The question here is at which pressure the density of Ti4Ni4Si3Ge (Pm) reaches 6.70 g/cm³, within 0.02 g/cm³, and we answer it with PBEsol calculations in VASP 6.6.1. Runs are only possible at the following settings: 0, 4, 8, 12 and 16 GPa.

The first run, at 0 GPa, gives 6.21 g/cm³. Our current value is too low. Physics points the way here: pressure raises the density. Following that, we moved to 8 GPa and obtained 6.47 g/cm³. A straight line through the last two runs reaches the target at about 15.1 GPa. The nearest available setting is 16 GPa, and it gives 6.70 g/cm³. With that, the result sits within the tolerance of the target, and the search closes after three runs.